This search goes through 14 crystals that contain bromine to find one with a minimum direct gap of 2.0 eV within 0.2 eV. Candidates are calculated one by one using HSE06@PBE in GPAW. The crystal structures had been relaxed with PBEsol before these calculations. We already know the mean atomic mass of all candidates. Here it is:

| candidate | structure | mean atomic mass (u) |
|---|---|---|
| CsPbIBrCl | Pmmm | 116 |
| Cs3NaIBrCl2 | P4/mmm | 87 |
| K4Br3Cl | Im-3m | 54 |
| Cs2BrF | P4/mmm | 91 |
| Cs2Ca2BrCl5 | Cmmm | 60 |
| Cs2Sn2Br3Cl3 | P-4m2 | 85 |
| Cs2Sn2I3Br3 | Cmmm | 112 |
| Na3Li3CdBr8 | C2/m | 56 |
| Cs2BaSnBr5Cl | Amm2 | 96 |
| Tl2BrCl | R-3m | 131 |
| Cs2SnPbBr3Cl3 | Pmmm | 94 |
| Cs2TeI3Br3 | R3m | 113 |
| NaMgHBr2 | Pmmm | 42 |
| Cs2BrF | P4/mbm | 91 |

Earlier results for crystals that contain bromine show that those with a higher mean atomic mass mostly have a smaller minimum direct gap. We use this to guide the choice. The first candidate is Cs3NaIBrCl2, and its minimum direct gap comes out as 4.6 eV. That is too high, so we move to a crystal with a higher mean atomic mass: CsPbIBrCl, at 116 u. It gives 1.9 eV. This crystal meets the target of 2.0 eV within the tolerance, so we stop after two runs.